At which biaxial strain in its plane does the film height of PbSeO3 (single layer) come to 2.630 Å, within 0.008 Å? I tried to answer this with PET-MAD-S 1.6 calculations in UPET. The settings available to me were limited to -0.75, 0, +0.75 and +1.5 %.

The first calculation, at +0.75 %, comes out at 2.518 Å. The value is below the target. With only one point I cannot yet tell the direction, so my second run is at 0 %, giving 2.571 Å.

The linear estimate from the last two runs is about −0.83 %. The nearest setting I can use is −0.75 %, which gives 2.627 Å. This is within the tolerance, so the search is over.